This entry looks for an elastic constant C11 of 235 GPa, to within 7 GPa, among 11 crystals of space group P-3m1 that contain tin, calculating one candidate at a time with PET-OMat-S in UPET.

Previous calculations give these mean nearest-neighbour distances for the candidates.

| candidate | mean nearest-neighbour distance (Å) |
|---|---|
| Ti3Fe6Sn2C | 2.30 |
| Ag5AuSn6 | 2.87 |
| AgAuSn2 | 2.83 |
| NiAgSn2 | 2.66 |
| Au5Pd3Sn8 | 2.80 |
| Cu2AuSn3 | 2.67 |
| CuAg3Sn4 | 2.78 |
| CuPd3Sn4 | 2.72 |
| PdPt2Sn6 | 2.83 |
| CdAuSn2 | 2.87 |
| Ni6Cu2PdSn3 | 2.55 |

Earlier results for crystals of space group P-3m1 that contain tin show that those with a larger mean nearest-neighbour distance mostly have a lower elastic constant C11. This guides the choice among the candidates.

First candidate: NiAgSn2, with an elastic constant C11 of 103 GPa. Below target, so the next pick is Ti3Fe6Sn2C, whose mean nearest-neighbour distance, 2.30 Å, is smaller. Result: 239 GPa. That matches the target within tolerance, and the search ends with this crystal.